Screening films that contain fluorine by electron affinity

Using PBE in GPAW 26.7.0, we search 14 films that contain fluorine for one with an electron affinity of 2.3 eV, allowing a deviation of 0.1 eV. Candidates are calculated one at a time.

The mean nearest-neighbour distance of each candidate is known from earlier calculations and is listed below.

| candidate | crystal structure | film | mean nearest-neighbour distance (Å) |
|---|---|---|---|
| MgF2(001) | Pa-3 | 5.0 Å | 1.941 |
| SrF2(311) | fluorite | 8.8 Å | 2.382 |
| BaCeO2F2(11-20) | R3m | 4.1 Å | 2.260 |
| Al4As3F3(010) | Cm | 4.0 Å | 2.044 |
| KF(001) | rock salt | 16.3 Å | 2.691 |
| BaZnPF(100) | P4/nmm | 4.2 Å | 2.478 |
| Na2ClF(110) | P4/mmm | 5.3 Å | 2.436 |
| BaCdSbF(100) | P4/nmm | 4.6 Å | 2.695 |
| NaYF4(11-20) | R-3m | 7.9 Å | 2.195 |
| BaClF(100) | P4/nmm | 6.6 Å | 2.761 |
| CaF2(010) | Pnma | 7.3 Å | 2.268 |
| PdPtF8(100) | C2 | 6.7 Å | 1.908 |
| NaF(001) | rock salt | 7.0 Å | 2.340 |
| K2PtF6(10-10) | P-3m1 | 15.3 Å | 2.162 |

In earlier results for films that contain fluorine, the mean nearest-neighbour distance and the electron affinity mostly move in opposite directions, so a larger mean nearest-neighbour distance points to a smaller electron affinity. This guides the choice.

1. A first calculation for K2PtF6(10-10) gives 3.4 eV.
2. The value lies above the target. We therefore choose a crystal with a larger mean nearest-neighbour distance, namely NaF(001) (2.340 Å), which gives 1.2 eV.
3. From a linear estimate, a mean nearest-neighbour distance of about 2.251 Å should hit the target. Of the remaining crystals, BaCeO2F2(11-20) is closest at 2.260 Å, and its result is 3.0 eV.
4. Drawing a straight line through the previous two points, the target should be near a mean nearest-neighbour distance of 2.291 Å. The nearest remaining candidate is CaF2(010), at 2.268 Å, which gives 1.4 eV.

After four runs, the search ends without a match. From the results so far and the rule that guided the search, the crystal we are looking for should have a mean nearest-neighbour distance between 2.260 Å and 2.268 Å. However, none of the untried candidates falls in that range. The closest result was that of BaCeO2F2(11-20), at 3.0 eV.